# Finding the pressure that gives TiPtTe4 (P2/m) a chosen density

Calculations with rev-vdW-DF2 in VASP are used to answer one question: at which pressure does TiPtTe4 (P2/m) reach a density of 8.439 g/cm³, within 0.040 g/cm³? Runs can only be made at 0, 2, 4 and 6 GPa.

We start at 0 GPa. The result is 7.829 g/cm³. Here the result is too low. Since pressure raises the density, we can tell where to look rather than guess. The next run uses 2 GPa, and it yields 8.172 g/cm³. Following the straight line through the last two runs leads to about 3.6 GPa. So the next run is at 4 GPa, which yields 8.444 g/cm³. The result lies within the tolerance, so no further runs are needed.